The question is which of 12 crystals of four elements has a mean nearest-neighbour distance of 2.279 Å, within 0.030 Å. The mean nearest-neighbour distance is calculated with SevenNet-0+D3(BJ) in SevenNet, one candidate at a time.

The mean atomic mass of each candidate is already known and is listed in the following table.

```json
[
  {"candidate": "BaSrZr2O6", "structure": "P4/mmm", "mean atomic mass (u)": 50},
  {"candidate": "ZnCd3SeS3", "structure": "Cm", "mean atomic mass (u)": 72},
  {"candidate": "Ba2Hf2S5O", "structure": "I4/mmm", "mean atomic mass (u)": 81},
  {"candidate": "Al2Ga2Sb3As", "structure": "Cm", "mean atomic mass (u)": 79},
  {"candidate": "SrZrI2O2", "structure": "P4mm", "mean atomic mass (u)": 77},
  {"candidate": "CaHf2PbO6", "structure": "Imm2", "mean atomic mass (u)": 70},
  {"candidate": "ZrSi2GeO8", "structure": "I-4", "mean atomic mass (u)": 29},
  {"candidate": "VCr2AlO6", "structure": "R3", "mean atomic mass (u)": 28},
  {"candidate": "BiSb3Te3S3", "structure": "Cm", "mean atomic mass (u)": 105},
  {"candidate": "Ca12SiGe3O4", "structure": "Pmm2", "mean atomic mass (u)": 40},
  {"candidate": "KLaTi2O6", "structure": "P4/mmm", "mean atomic mass (u)": 37},
  {"candidate": "TiSnN2Cl2", "structure": "Pmm2", "mean atomic mass (u)": 44}
]
```

Earlier results for crystals of four elements show that those with a higher mean atomic mass mostly have a larger mean nearest-neighbour distance, and this trend guided the choice.

1. Starting with TiSnN2Cl2, the calculation gives a mean nearest-neighbour distance of 2.218 Å.
2. This is too low, so a crystal with a higher mean atomic mass is taken next: BaSrZr2O6, with a mean atomic mass of 50 u. It gives 2.267 Å.

This crystal is therefore the one that was sought, and the search ended there.